This search goes through 9 crystals of three elements one at a time, calculating the heat capacity at 300 K with PET-OMAD-S in UPET 0.3.1, until one reaches 23.64 J/(K·mol of atoms) within 0.30 J/(K·mol of atoms). From earlier calculations, the candidates have the following mean nearest-neighbour distances:

| candidate | structure | mean nearest-neighbour distance (Å) |
|---|---|---|
| RbKBr2 | P4/mmm | 3.36 |
| MgHgS2 | R3m | 2.47 |
| Sc2AlNi3 | P-3m1 | 2.58 |
| NaHF2 | R-3m | 1.44 |
| Ga3InAs4 | P-4m2 | 2.48 |
| K4ZnAs2 | R-3m | 2.89 |
| ScZr2B6 | R-3m | 2.04 |
| HfPdSi | Pnma | 2.55 |
| PbTiO3 | P4mm | 2.00 |

For crystals of three elements, earlier results show that a larger mean nearest-neighbour distance mostly goes with a higher heat capacity at 300 K. The choice of candidate follows this. Starting with K4ZnAs2, we obtain 25.03 J/(K·mol of atoms). The result is above the target, so we moved to Sc2AlNi3, whose mean nearest-neighbour distance is smaller at 2.58 Å. It gives 23.79 J/(K·mol of atoms). This meets the target of 23.64 J/(K·mol of atoms), so it is the crystal in question.